### Control of the formation energy of Ge4TeSe3 (R3m) by the share of Ge replaced by Pb

At which share of Ge replaced by Pb does the formation energy of Ge4TeSe3 (R3m) reach -0.1756 eV/atom, within 0.0200 eV/atom? PBE calculations in the unnamed code answer this. Calculations are available only at the following settings: 0, 25, 50, 75 and 100 %.

The run at 25 % comes first and gives -0.2245 eV/atom. The result lies below the target, and one run cannot show which way to move. The run at 0 % gives -0.1797 eV/atom. This is within the tolerance, which ends the search after two runs.